The task is to pick out, from 12 crystals that contain barium, a crystal whose elastic constant C12 is 64 GPa within 3 GPa. Each candidate is calculated in turn with SevenNet-l3i5, using SevenNet. For reference, these are the mean nearest-neighbour distances of the candidates, known from earlier calculations:

| candidate | structure | mean nearest-neighbour distance (Å) |
|---|---|---|
| Ba3Zr2SnO9 | P-3m1 | 2.2845 |
| BaSc4Si3 | P4/mmm | 2.8726 |
| Ba2CoNiSe4 | P4mm | 2.6361 |
| BaYAs | I4/mmm | 2.9769 |
| Ba6Na2BiSbO12 | R-3 | 2.2969 |
| BaCaAs | I4/mmm | 3.0876 |
| Ba3CdP2O | P4/mmm | 2.5790 |
| BaTiSb2 | I4/mmm | 3.0797 |
| BaZr2PbO6 | P4/mmm | 2.2863 |
| BaTiO3 | R3m | 2.0610 |
| BaLaRu2O6 | Fm-3m | 2.1819 |
| BaSrTi2S6 | P4/mmm | 2.5981 |

What helps here is that, for crystals that contain barium, earlier results show a larger mean nearest-neighbour distance mostly going with a lower elastic constant C12. I picked candidates on that basis.

First came BaZr2PbO6. Its elastic constant C12 came out at 83 GPa. Too high, so the search moved to a larger mean nearest-neighbour distance. The next candidate, Ba3CdP2O with 2.5790 Å, gave 18 GPa. Drawing a straight line through the last two results, the target should lie near a mean nearest-neighbour distance of 2.3719 Å. The closest remaining candidate is Ba6Na2BiSbO12 (2.2969 Å), which gave 63 GPa. Since that is close enough to 64 GPa, this crystal is the one the search was meant to find, and the search ends after three runs.